The mean nearest-neighbour distance of In2Ni3Sb2 (C2/m) should come to 2.536 Å, within 0.002 Å. Runs with r2SCAN in VASP search for the biaxial strain in the (001) plane that gives it. Calculations can be done at -1.5, 0, +1.5 and +3 % and at no other settings.

First run at 0 %: 2.556 Å.

Because stretching a crystal usually moves its atoms apart, a value that is too high points to -1.5 % as the next setting. It gives 2.535 Å. This is within tolerance of the target, so the search ends.